Problem: find one of 13 crystals that contain aluminium with an effective hole mass of 0.53 mₑ, allowing 0.05 mₑ. Calculations use PBEsol in SIESTA, one candidate at a time. From earlier calculations, the candidates have the following band gap:

```
candidate,structure,band gap (eV)
LuTa2AlO8,Immm,2.47
Al2GaSbAs2,I-4m2,0.90
Al2In4AsP5,Pmm2,1.12
AlGaHgTe4,I-4,1.11
La2ScAlO6,C2/m,3.91
Y2ScAlO6,R-3,4.38
LuTa2AlSe8,Cm,0.43
ZnAl2GeO6,I4/m,0.61
YAl3N4,C2/m,1.97
Al4GaInN6,Cm,2.43
AlGa2Sb3,I-4m2,0.36
ScAlO3,R-3c,3.95
YAlSe3,R32,1.08
```

The choice is guided by a trend seen in earlier results for crystals that contain aluminium: a larger band gap mostly comes with a larger effective hole mass.

We begin with La2ScAlO6 and obtain 1.44 mₑ. The value exceeds the target, so the choice moves to a smaller band gap. YAlSe3 (1.08 eV) gives 0.51 mₑ. The result meets the target of 0.53 mₑ, so this is the crystal that was looked for.